Adjusting biaxial strain in the (010) plane to reach a chosen volume per atom in ZnCd2SeS2 (Imm2)

This search varies the biaxial strain in the (010) plane for ZnCd2SeS2 (Imm2). The target volume per atom is 24.97 Å³, within 0.03 Å³. Each run is a calculation with PBE in VASP 6.6.1. Calculations can be done at -2.4, -1.6, -0.8 and 0 % and at no other setting.

The search starts at 0 %. The result is 25.18 Å³.
The value is too high. We know that stretching a crystal usually gives it more volume. So we move to -0.8 %. The result is 24.96 Å³.
This is close enough. The search stops.
Exactly 24.97 Å³ lies at about -0.764 %, interpolated between the runs.